**Finding the pressure that gives BiSbO4 (P-4m2) a chosen volume per atom**

The question here is which pressure gives BiSbO4 (P-4m2) a volume per atom of 12.826 Å³, to within 0.060 Å³. Calculations with PBE, run in GPAW 26.7.0, are used to answer it. We can perform runs at 0, 4, 8 and 12 GPa, but at no other settings.

At 0 GPa, the starting point, the calculation gives 13.297 Å³.
The present result is too high, and pressure lowers the volume per atom. This points to 8 GPa as the next setting. There the value comes out at 12.468 Å³.
From the last two results a linear estimate of 4.5 GPa follows. The nearest available setting to this is 4 GPa, which gives 12.832 Å³.
This value satisfies the tolerance, so the protocol stops at this point.